This section determines the biaxial strain in the (10-10) plane at which the maximum zone-centre phonon frequency without LO shift of AlGaSbAs (R3m) reaches 329.23 cm⁻¹, within 0.90 cm⁻¹. The question is answered by calculations with PBEsol in VASP. For this purpose, computations are limited to the values -2, -1, 0, +1 and +2 %.

The search begins at +2 %, where the result is 317.00 cm⁻¹.

At the limit of the range the value obtained was lower than required. The search therefore moves inward to +1 %, for which the calculation gives 319.78 cm⁻¹.

A linear estimate based on the last two results places the target near -2.4 %. The run is therefore made at -2 %, the closest available setting, and yields 335.87 cm⁻¹.

A straight line fitted to the last two values meets the target at approximately -0.8 %. The run at -1 %, the setting closest to this estimate, returns 329.59 cm⁻¹.

This agrees with the target within the tolerance, so no further calculation is required.